Which of the 14 crystals that contain arsenic reaches a bulk modulus of 130 GPa, within 5 GPa? To answer this, PET-OMat-S calculations in UPET 0.3.1 are run for one candidate at a time.

Listed below is the volume per atom of every candidate, as obtained in earlier calculations.

| candidate | structure | volume per atom (Å³) |
|---|---|---|
| Al7As6P | R3m | 23.148 |
| Mn3Ni3AsP2 | P-62m | 12.081 |
| AlIn2AsN2 | Pm | 17.571 |
| NiPt3As8 | R-3 | 18.000 |
| Al2In2SbAsP2 | Pmm2 | 26.333 |
| Al2InAsP2 | P3m1 | 23.476 |
| RuAsN | Pmn2_1 | 12.757 |
| TaAs | WC type | 17.626 |
| LaAs | rock salt | 29.726 |
| Ga3InAs2N2 | Fmm2 | 18.275 |
| Al7SbAs3P3 | P1 | 23.135 |
| Al2Ga2SbAsP2 | C2 | 23.586 |
| La12AlGaAs2 | I4/mmm | 29.474 |
| Ga5Sb2As2P | R3m | 25.663 |

Among crystals that contain arsenic, a larger volume per atom has mostly gone with a lower bulk modulus in earlier results. The choice of candidates follows this trend.

The first candidate is Al2InAsP2, with a bulk modulus of 67 GPa. Since the result is below the target, the next candidate has a smaller volume per atom. The choice is AlIn2AsN2 (17.571 Å³), which gives 85 GPa. Too low. Next comes Mn3Ni3AsP2, whose volume per atom is smaller, at 12.081 Å³, and its result is 128 GPa. This crystal is the one the search was looking for, found after three runs.